Searching crystals of space group Pmn2_1 that contain oxygen for a target band gap

The question here is which of 8 crystals of space group Pmn2_1 that contain oxygen has a band gap of 1.225 eV, to within 0.080 eV. We calculate the band gap for one candidate at a time with LDA in CP2K.

Earlier calculations provide the volume per atom for every candidate, shown here.

<table>
<tr><th>candidate</th><th>volume per atom (Å³)</th></tr>
<tr><td>GeSnO4</td><td>10.37</td></tr>
<tr><td>SiGeO4</td><td>8.36</td></tr>
<tr><td>TiGeO4</td><td>9.59</td></tr>
<tr><td>HgSO4</td><td>12.31</td></tr>
<tr><td>SnO</td><td>17.72</td></tr>
<tr><td>SnSiO4</td><td>9.62</td></tr>
<tr><td>GaHO2</td><td>7.64</td></tr>
<tr><td>LaIn2BiO6</td><td>13.63</td></tr>
</table>

Earlier results for crystals of space group Pmn2_1 that contain oxygen show that those with a larger volume per atom mostly have a smaller band gap, which guides the choice.

Starting with HgSO4, the result is 1.471 eV.

This is above the target, so we move to a crystal with a larger volume per atom, namely LaIn2BiO6 (13.63 Å³), which gives 2.749 eV.

Contrary to the rule of thumb, LaIn2BiO6 takes us further from the target. The volume per atom evidently does not decide everything, and we carry on. Since the value is too high, a crystal with a larger volume per atom comes next. That is SnO, at 17.72 Å³, and it yields 1.171 eV.

This is the crystal in question, found after three runs.